### Search among crystals that contain scandium for a target volume per atom

The aim of this search is a volume per atom of 18.24 Å³ within 0.40 Å³ among 11 crystals that contain scandium. The volume per atom of each candidate was calculated individually with PBEsol in VASP 6.6.1.

The table below gives the known mean atomic mass for every candidate.

| candidate | structure | mean atomic mass (u) |
|---|---|---|
| LaYSc2O6 | R3 | 41.4 |
| YScIn2N4 | C2/m | 52.4 |
| Sc2AlAs3 | P-6m2 | 56.9 |
| ScAlGaN3 | P3m1 | 30.6 |
| Sc5Al3N8 | Cmm2 | 26.1 |
| KScZr2O6 | P4/mmm | 36.2 |
| YSc2InO6 | R32 | 39.0 |
| Ca2ScMnBi4 | P-4m2 | 127.0 |
| Sc2SeC | R3m | 45.2 |
| ScZr2HfN | Cmc2_1 | 84.0 |
| Na3Sc2InS6 | C2/m | 38.8 |

For crystals that contain scandium, earlier calculations show that the volume per atom mostly rises with the mean atomic mass: a higher mean atomic mass usually comes with a larger volume per atom. This guided my choice.

1. The first candidate is LaYSc2O6, whose volume per atom comes out as 14.29 Å³.
2. Since the result falls short of the target, the next candidate has a higher mean atomic mass. I took YScIn2N4 (52.4 u) and obtained 12.65 Å³.
3. This does not follow the rule of thumb: YScIn2N4 lies further from the target. The mean atomic mass alone therefore does not decide the result, and I continued. Since the result falls short of the target, the next candidate has a higher mean atomic mass. I took ScZr2HfN (84.0 u) and obtained 18.41 Å³.

ScZr2HfN meets the target with 18.41 Å³, after three runs.